PbZrO3 (P4mm): control of the volume per atom by variation of the biaxial strain in the (100) plane

The aim is to identify the biaxial strain in the (100) plane for which the volume per atom of PbZrO3 (P4mm) equals 14.67 Å³ to within 0.03 Å³. This is addressed by calculations with SIESTA at the PBE level. Runs are possible at -1.5, -0.75, 0, +0.75 and +1.5 % only, and no other settings were considered.

The first calculation, at 0 %, gives 14.94 Å³.

The last value was found to be too high. This points to the side of -0.75 %, because stretching a crystal usually gives it more volume, and a value of 14.79 Å³ was obtained with that setting.

Assuming a linear dependence between the last two points, the target would be reached at about -1.35 %. At -1.5 %, the nearest setting available, 14.65 Å³ is obtained.

Since the deviation from 14.67 Å³ is within the tolerance, this setting was accepted and the search was terminated after three runs.